This report tracks a search for the biaxial strain in the (110) plane that brings the maximum atomic spin moment of MnTe2 (Pa-3) to 4.009 μB within 0.010 μB, using LAK in VASP. The crystal structures were relaxed beforehand with PBE. Only the settings -1.5, 0, +1.5 and +3 % are available for runs.

Run 1 at 0 % gives 3.909 μB. The value is too low. With one run the direction is unknown, so we try −1.5 %, which gives 3.906 μB.

The last step went the wrong way, so the next run is at +3 %, on the other side. It gives 4.044 μB. A straight line through the last two results meets the target at about +1.9 %, so we run at the nearest available setting, +1.5 %, and get 3.979 μB. The search ends without a match. Between the neighbouring settings +1.5 % and +3 % the result crosses 4.009 μB, but neither falls within tolerance. +1.5 % comes closest, with 3.979 μB, and a straight line between the two gives about +2.2 %.

Summary of all runs so far, in the order they were made:

```
strain (%)  max. spin moment of an atom (μB)
0                                      3.909
−1.5                                   3.906
3                                      4.044
1.5                                    3.979
```